**On the number of layers required for a given effective hole mass of SnSe (Pnma)**

The question is at which number of layers the effective hole mass of SnSe (Pnma) reaches 0.192 mₑ, within 0.007 mₑ. I approached it with rev-vdW-DF2 calculations in VASP 6.6.1. No settings other than 1, 2, 3 and 4 layers can be used for the runs.

At 4 layers, the calculation gives 0.273 mₑ. An extreme setting was used first, and the value it produced is too high. The remaining options are all on one side, so the next run is at 3 layers, with the result 0.220 mₑ.

That moved toward the target without reaching it. Continuing in the same direction to 2 layers gave 0.190 mₑ. This meets the target within the tolerance. The search is complete after three runs.

The full set of runs, in the order in which they were carried out, is given below.

```
layers  hole mass (mₑ)
4                0.273
3                0.220
2                0.190
```